Screening mercury-doped crystals that contain arsenic for a given substitution energy

The question is which of 9 mercury-doped crystals that contain arsenic has a substitution energy within 0.030 eV of 1.054 eV. r2SCAN calculations in VASP 6.6.1 are done for one candidate at a time.

Earlier calculations provide the distance to the site's neighbours for all candidates, as listed below.

```
candidate	crystal structure	defect	mean distance to neighbours (Å)
ZnBeSi2As4	I-4	Hg-doped, cell of 32 atoms	2.56
Ag3AsSe4	I-42m	Hg-doped, cell of 32 atoms	2.69
In4Sb3As	P-43m	Hg-doped, cell of 32 atoms	2.77
Al2In3Sb3As2	R3m	Hg-doped, cell of 30 atoms	2.77
Ga3AgAs2Se2	P-4m2	Hg-doped, cell of 32 atoms	2.71
AlIn4Sb4As	R3m	Hg-doped, cell of 30 atoms	2.78
Ga2SbAs	R3m	Hg-doped, cell of 28 atoms	2.68
MgGa2SnAs4	I-42m	Hg-doped, cell of 40 atoms	2.64
AlGa5As6	P3m1	Hg-doped, cell of 36 atoms	2.60
```

Among mercury-doped crystals that contain arsenic, a larger distance to the site's neighbours has mostly gone together with a lower substitution energy in earlier results, and the choice was made accordingly.

1. The first candidate is Hg-doped MgGa2SnAs4, with a substitution energy of 1.611 eV.
2. Since the value is too high, the next candidate should have a larger distance to the site's neighbours. Hg-doped Ga3AgAs2Se2 (2.71 Å) is chosen and gives 0.927 eV.
3. A straight line through the last two results puts the target at a distance to the site's neighbours of about 2.70 Å. Of the candidates left, Hg-doped Ag3AsSe4 comes nearest, with 2.69 Å, and it gives 0.208 eV.
4. Contrary to the rule of thumb, Hg-doped Ag3AsSe4 gives a value further from the target, so distance to the site's neighbours is not the only factor. Because the result is too low, Hg-doped Ga2SbAs is calculated next, as its distance to the site's neighbours of 2.68 Å is smaller. It gives 1.034 eV.

With this result the search is complete: this crystal is the one required.